**A worked search through crystals of 5 elements for a given volume per atom**

The task is to find which of 10 crystals of 5 elements has a volume per atom of 18.5 Å³, within 0.5 Å³. For this, the volume per atom of one candidate after another is calculated with PET-MAD-S 1.6, using UPET 0.3.1. The following table lists the mean atomic mass of each candidate, which is already known.

| candidate | structure | mean atomic mass (u) |
|---|---|---|
| SrCaWMoO8 | I-4 | 44.62 |
| Na2HgSiTeSe3 | Cm | 79.90 |
| Ta4Nb4SiCN4 | C222 | 85.11 |
| YScGaInN4 | P2/m | 46.80 |
| YSc2AlGaN5 | Cm | 34.56 |
| SrCaZrHfO6 | F-43m | 49.34 |
| La2Al3Ga3Pd3Pt | P3m1 | 90.19 |
| AlGaIn2B2As6 | Cm | 66.46 |
| Ti2ZnCdSe2C2 | Pmm2 | 56.94 |
| Al5Ga2InSb2As6 | Pm | 67.64 |

From earlier results it is known that, for crystals of 5 elements, the volume per atom is mostly larger when the mean atomic mass is higher. This rule, which is limited to crystals of 5 elements, is followed here.

A value of 21.0 Å³ is obtained for AlGaIn2B2As6, the first candidate. The value is too high. The next candidate is therefore Ti2ZnCdSe2C2, whose mean atomic mass of 56.94 u is lower, and 18.5 Å³ is found for it. The target, 18.5 Å³, is met within the tolerance, so the search ends with this crystal after two runs.